The task is to find, among 16 crystals that contain aluminium, one with a Sommerfeld coefficient of 11.77 mJ/(K²·mol of atoms) ± 0.20 mJ/(K²·mol of atoms). Candidates are calculated one by one with PBEsol+DMFT in w2dynamics. The structures were not relaxed with the method used here. They were relaxed with r2SCAN first. DMFT describes the paramagnet at 600 K.

Earlier calculations give the quasiparticle mass enhancement for each candidate. They are listed below.

| candidate | structure | mass enhancement |
|---|---|---|
| Ti4AlSiN2 | P-6m2 | 1.160 |
| TaAlMoC | P-6m2 | 1.063 |
| TaAlCo2 | Heusler | 1.901 |
| AlCuMo | Imma | 1.102 |
| AlMoO4 | Cmmm | 1.151 |
| NbAl5Pt2 | I4/mmm | 1.065 |
| NbAl5AgW2 | Fmm2 | 1.037 |
| TaAlNi2 | Heusler | 1.193 |
| AlNi5As | P4/mmm | 1.340 |
| TiAl5 | C2/m | 1.166 |
| Al7Co3Ni2Pt2 | P2/m | 1.561 |
| TiAl | P4/mmm | 1.313 |
| AlPd7 | Fm-3m | 1.158 |
| AlFe6SnC2 | Fm-3m | 2.335 |
| TiAl3 | I4/mmm | 1.139 |
| TiAl10W | P312 | 1.181 |

The candidates are crystals that contain aluminium. In earlier results for such crystals, a larger quasiparticle mass enhancement mostly went with a larger Sommerfeld coefficient. This rule guides the search.

The first candidate is NbAl5AgW2. Its Sommerfeld coefficient comes out at 1.59 mJ/(K²·mol of atoms).

This is below the target. A candidate with a larger quasiparticle mass enhancement is needed, and AlFe6SnC2 (2.335) is chosen. It gives 11.76 mJ/(K²·mol of atoms).

This crystal is the one sought. No further candidates need checking.